# Tuning the volume per atom of ZnSe (zinc blende) by share of Se replaced by S

The target is a volume per atom of 21.68 Å³ for ZnSe (zinc blende), with an accepted deviation of 0.10 Å³. The required share of Se replaced by S is found from a series of PET-OMAD-S+D3(BJ) calculations in UPET. Only the settings 0, 33.3, 66.7 and 100 % are available for runs.

Starting at 66.7 %, the first result is 19.61 Å³.
The value obtained so far lies below the target. To determine the direction in which to proceed, a run at 33.3 % is added, and 20.61 Å³ is obtained.
Since the last change brought the value closer but not yet to the target, a run at 0 %, beyond the previous setting, is carried out and yields 21.66 Å³.
The target is thereby met within the tolerance, so no further runs are made.